The question was which of 13 crystals that contain titanium had a density of states near the Fermi level of 0.73 states/eV per atom, within 0.03 states/eV per atom. It was answered by PBEsol calculations in the unnamed code, one candidate after another. Earlier calculations had already given the volume per atom for every candidate, as shown in the following table.

| candidate | volume per atom (Å³) |
|---|---|
| TiNb2MoN4 (P3m1) | 10.2 |
| Ti3N2 (R-3m) | 10.9 |
| HfTiSi3Ge (C2) | 15.2 |
| TiPtMo2 (P4_2/mmc) | 15.3 |
| TiTa2N (P4/nmm) | 13.8 |
| TiTaAl2 (I4/mmm) | 16.0 |
| TiH (P4_2/mmc) | 9.7 |
| TiGe3 (I4/mmm) | 16.5 |
| TiCrN2 (R-3m) | 8.8 |
| Ti3Al2Mo (P-3m1) | 15.6 |
| TiPd (P2_1/m) | 15.1 |
| Ti5Te2Se2 (C2/m) | 18.9 |
| TiTaWC3 (I4mm) | 10.4 |

Among crystals that contain titanium, a larger volume per atom mostly went with a higher density of states near the Fermi level in earlier results, and the search made use of this.

1. The first candidate was TiTa2N, with a density of states near the Fermi level of 0.61 states/eV per atom.
2. The value fell short of the target, so the search moved to a larger volume per atom, taking HfTiSi3Ge (15.2 Å³). It gave 0.35 states/eV per atom.
3. HfTiSi3Ge did not follow the rule of thumb, and its result lay further from the target. The volume per atom was thus not all that counted, and the search went on. Being too low, this pointed to a crystal with a larger volume per atom. The choice was Ti5Te2Se2, with 18.9 Å³, and it gave 0.71 states/eV per atom.

With this, the crystal matching 0.73 states/eV per atom had been found, after three runs.